## Which of the crystals that contain cobalt came closest to the wanted density

In this example we had 14 crystals that contain cobalt and wanted to find one with a density of 5.875 g/cm³, within 0.300 g/cm³. We calculated the density with SevenNet-0 in SevenNet, one candidate at a time. Before starting, we collected the known mean atomic mass of each candidate in a table.

```
candidate            mean atomic mass (u)
NbAlCoIr (P4mm)                      92.8
FeCoB (Cm)                           41.9
ZnFeCo2 (Heusler)                    59.8
TaNb2Co8Mo (P3m1)                    77.8
TaAlCoIr (P4mm)                     114.8
CoS (rock salt)                      45.5
Al6CoNi2 (P-3m1)                     37.6
CoNiGe2 (Pmn2_1)                     65.7
Al4CoNiPt2 (Pm)                      77.0
Fe7CoPt8 (Cmmm)                     125.7
Ga3CoCu (P3m1)                       66.3
ZrHfCo4Ni4 (Cmmm)                    74.0
In4CoNi5AgPd (Pmm2)                  85.5
AlCo (R-3m)                          43.0
```

Our choice was guided by earlier results for crystals that contain cobalt. In those, a higher mean atomic mass had mostly come with a higher density.

The search started with Ga3CoCu. The calculation gave 7.613 g/cm³.

The last value was too high, so we looked for a lower mean atomic mass. With 45.5 u, CoS fit, and it gave 5.904 g/cm³.

This crystal met the target of 5.875 g/cm³ within the tolerance, so we stopped.